# Search over biaxial strain in the (0001) plane for a wanted density of states near the Fermi level in CoCuPt (P3m1)

Search over biaxial strain in the (0001) plane for CoCuPt (P3m1), target density of states near the Fermi level 0.929 states/eV per atom within 0.005 states/eV per atom, using PBE in VASP. The input structures are PBEsol relaxed structures. Choice of setting is restricted to -1.6, -0.8, 0, +0.8 and +1.6 %.

First run at +1.6 %: 0.977 states/eV per atom. Too high at the first run, which used the outermost setting. The next run therefore uses 0 % and gives 0.929 states/eV per atom. That meets the target of 0.929 states/eV per atom within tolerance after two runs. Search complete.